## Reaching a wanted uniaxial stress in W7Mo (P-4m2) by adjusting the strain along [001] under uniaxial stress

For W7Mo (P-4m2), we look for the strain along [001] under uniaxial stress that brings the uniaxial stress to 3.7 GPa, allowing a deviation of 0.7 GPa, and we do so by running EAM calculations in LAMMPS. The only settings at which we can run the calculation are -1.6, -0.8, +0.8 and +1.6 %.

Starting at -1.6 %, we obtain -7.3 GPa.

To correct a value that is too low, we use the fact that more stretching needs more tensile stress. It points to +0.8 % as the next setting, for which we find 3.5 GPa.

The result therefore lies close enough to the target of 3.7 GPa, and we stop after two runs.